The task here is to pick out, from 12 crystals that contain sulfur, one with a c-axis lattice thermal conductivity at 300 K of 8.83 W/(m K) to within 1.00 W/(m K). The c-axis lattice thermal conductivity at 300 K is calculated one crystal after another, using PBEsol in GPAW. For each candidate, the transverse speed of sound from earlier calculations is as follows.

| candidate | structure | transverse speed of sound (km/s) |
|---|---|---|
| ZnHgS2 | P-4m2 | 1.9 |
| RbYS2 | R-3m | 2.8 |
| CsKS | P4/nmm | 1.5 |
| ZnCdSeS | P3m1 | 2.1 |
| NaIrS2 | P-3m1 | 2.5 |
| ZnS | P6_3mc | 2.9 |
| LiIrS2 | P-3m1 | 2.5 |
| Ca2MgS3 | P-3m1 | 4.0 |
| ZnBeS2 | P3m1 | 3.6 |
| Be2SeS | I-42d | 4.1 |
| CdZnS2 | P-4m2 | 2.3 |
| Li4SeS | R-3m | 3.5 |

Among crystals that contain sulfur, a higher transverse speed of sound has mostly gone with a higher c-axis lattice thermal conductivity at 300 K in earlier results, so the search uses that as a guide. The first run is for ZnHgS2: 2.30 W/(m K). The result is below the target, so the next candidate should have a higher transverse speed of sound. ZnCdSeS has 2.1 km/s and comes out at 9.45 W/(m K). So this crystal is the one, and no further candidates need checking.